## Matching a wanted density within crystals of space group P4/mmm that contain tellurium

The task is to find which of 15 crystals of space group P4/mmm that contain tellurium reaches a density of 4.4 g/cm³ ±0.2 g/cm³. Candidates are run one by one with PBE in VASP.

Each candidate's mean atomic mass is known in advance:

```
candidate  mean atomic mass (u)
ScSbTe3                     110
Pt3Te                       178
Si5Te                        45
In2Te2O                     100
GaWTe3                      127
Mg2ZnTeS2                    51
In4TeS                      103
YAuTe                       138
Sr2TeO                       80
NbMo3Te2                    106
Sn4Te                       120
ZnCd2Te2S                    96
Na6P2Te                      36
SrB5Te                       38
TaPTe                       113
```

Among crystals of space group P4/mmm that contain tellurium, those with a higher mean atomic mass have mostly had a higher density in earlier results. That guides which candidate to try.

Starting with In2Te2O: 6.0 g/cm³.

Too high. A lower mean atomic mass should help, so Sr2TeO (80 u) comes next and yields 4.5 g/cm³.

This crystal fits, so the search stops.